The pressure at which Ag2O (Pn-3m) reaches a chosen volume per atom

At which pressure does the volume per atom of Ag2O (Pn-3m) reach 15.93 Å³, within 0.10 Å³? Calculations with PBEsol in VASP answer this. Runs are possible at 0, 3, 6 and 12 GPa and at no other setting.

The search begins with a run at 3 GPa, which gives 16.80 Å³. The value so far is too high. Since pressure lowers the volume per atom, the next setting to try is 6 GPa, which gives 16.36 Å³. The direction was right, the step too short. A run at 12 GPa, further in the same direction, gives 15.63 Å³. No setting meets the target. The target of 15.93 Å³ falls between the results for 6 GPa and 12 GPa, two neighbouring settings, yet both miss it by more than the tolerance. The nearest result comes from 12 GPa, at 15.63 Å³, and a straight line between the two gives roughly 9.5 GPa.